### Volume per atom of NbPtS4 (P2/m) as a function of pressure

This section determines the pressure at which the volume per atom of NbPtS4 (P2/m) reaches 18.77 Å³, within 0.04 Å³. The question is answered by calculations with PBE+D3(BJ) in VASP. Results can be obtained at 0, 0.5, 1 and 2 GPa, and at no other settings.

An initial calculation at 0.5 GPa yields 18.55 Å³. It is known that pressure lowers the volume per atom. As the value at this stage is too low, the search proceeds to 0 GPa, which gives 18.78 Å³.

The value falls within the accepted tolerance, which brings the search to an end after two runs. The exact target of 18.77 Å³ would, according to interpolation between the runs, be attained at about 0.022 GPa.